The aim is to find, among 11 crystals of space group P2_1 that contain oxygen, one with a formation energy of -3.4893 eV/atom within 0.0700 eV/atom. Candidates are calculated one at a time with SevenNet-l3i5 in SevenNet. For all candidates the mean atomic mass is known in advance, as listed here.

\begin{tabular}{lr}
\hline
candidate & mean atomic mass (u) \\
\hline
HfSi2SnO8 & 40.11 \\
YTaO4 & 55.64 \\
TiSiN2O & 23.99 \\
ZrHfO4 & 55.62 \\
SiGeO4 & 27.45 \\
ZrHf3O8 & 62.89 \\
HfTiO4 & 48.39 \\
ZrTiO4 & 33.85 \\
SiGeP2O & 35.73 \\
LuNbO4 & 55.31 \\
SnSiO4 & 35.13 \\
\hline
\end{tabular}

Within crystals of space group P2_1 that contain oxygen, earlier data show that crystals with a higher mean atomic mass mostly have a lower formation energy. This is used to direct the search.

First, SnSiO4 is calculated, giving -2.0394 eV/atom. Since the result is too high, YTaO4 is chosen next for its higher mean atomic mass of 55.64 u. The result is -3.1658 eV/atom. From a straight line through the last two points, a mean atomic mass of about 61.53 u is expected to meet the target. ZrHf3O8 comes closest at 62.89 u and gives -3.4941 eV/atom. This crystal is the one sought, and the search ends here.